The question is which of 8 crystals of space group P2_1 has a minimum direct gap of 5.68 eV, to within 0.20 eV. Candidates are calculated one after the other with GLLB-SC in GPAW. All calculations start from structures that had been relaxed with PBE.

The following table gives the known mean atomic mass of each candidate.

```
candidate	mean atomic mass (u)
MgZnSi2N4	25.2
Ru2SiGe	75.7
ZrTiO4	33.8
SiGeO4	27.5
Al2GaPN2	30.4
SiGeN2O	28.9
ZrHfO4	55.6
LiAgGeS3	47.3
```

In crystals of space group P2_1, the minimum direct gap and the mean atomic mass have mostly varied in opposite directions in earlier results. The search relies on this tendency when choosing candidates.

For the first candidate, Ru2SiGe, the minimum direct gap is 0.33 eV.

The target lies above this value. The next crystal should have a lower mean atomic mass, and ZrTiO4, at 33.8 u, is chosen. Its result is 4.74 eV.

The value falls short of the target, so the search moves to a lower mean atomic mass. The next candidate, MgZnSi2N4, has 25.2 u. It yields 5.81 eV.

This is the crystal that was looked for. No further candidate needs to be examined.